There are 12 crystals of three elements to choose from. The target is a formation energy of -1.53 eV/atom, with a tolerance of 0.10 eV/atom. The candidates are calculated one after another with SevenNet-0 in SevenNet.

We begin with known values. The following table gives the mean nearest-neighbour distance of each candidate from earlier calculations.

| candidate | structure | mean nearest-neighbour distance (Å) |
|---|---|---|
| SrSeO4 | F-43m | 1.91 |
| SiGe2C | R3m | 2.12 |
| Sr3Zr2O7 | I4/mmm | 2.22 |
| TiInO3 | R3c | 2.01 |
| Zr2HfC3 | Immm | 2.34 |
| TaW2Mo | Pmmm | 2.77 |
| NbMnRu2 | Heusler | 2.69 |
| LaAgO2 | I4_1/amd | 2.44 |
| PbSO4 | Pmn2_1 | 1.66 |
| PrAl2Ga2 | I4/mmm | 2.71 |
| HfNbO4 | P-4m2 | 2.04 |
| LaAl3Ag | I4mm | 2.73 |

The choice of candidate follows earlier results. For crystals of three elements, the mean nearest-neighbour distance and the formation energy mostly rise together.

I started with Zr2HfC3. The calculation gives -0.91 eV/atom. This is too high. The next choice is SiGe2C, which has a smaller mean nearest-neighbour distance of 2.12 Å. Its result is 0.46 eV/atom. With SiGe2C, the search moved in the wrong direction. This goes against the rule of thumb. Other things besides the mean nearest-neighbour distance must matter. The next step follows. Since the value is too high, the search moves to a smaller mean nearest-neighbour distance. The next candidate is SrSeO4, with 1.91 Å. It gives -1.37 eV/atom. This result is too high. So the next candidate should have a smaller mean nearest-neighbour distance. I chose PbSO4, with a mean nearest-neighbour distance of 1.66 Å. It gives -1.49 eV/atom. This crystal meets the target. No further candidates need to be checked.